The question is which of these 10 crystals of space group P4/nmm has a Fermi velocity of 2.6 ×10⁵ m/s, within 0.1 ×10⁵ m/s. The Fermi velocity is calculated with PBE in Quantum ESPRESSO 7.5, one candidate at a time. For each candidate, the volume per atom from earlier calculations is as follows.

```
candidate,volume per atom (Å³)
NiPt,13.37
PdSi,14.53
HfCd,21.82
ZrAg,20.29
CoAg,14.50
NiPd,13.22
ZrS,18.03
ZrCd,22.20
AuPd,16.62
TiCd,19.10
```

The choice follows a trend seen in earlier results for crystals of space group P4/nmm: those with a larger volume per atom mostly have a higher Fermi velocity as well.

1. The first candidate is ZrCd, with a Fermi velocity of 4.0 ×10⁵ m/s.
2. To bring the value down, the next candidate has a smaller volume per atom: ZrS (18.03 Å³). The result is 5.0 ×10⁵ m/s.
3. This run on ZrS did not follow the expected trend, so the volume per atom is not the only thing that counts. The search continues. To bring the value down, the next candidate has a smaller volume per atom: NiPt (13.37 Å³). The result is 2.8 ×10⁵ m/s.
4. Too high. The next candidate is NiPd, whose volume per atom is smaller at 13.22 Å³, and it gives 2.6 ×10⁵ m/s.

With this result inside the tolerance, the search is complete after four runs.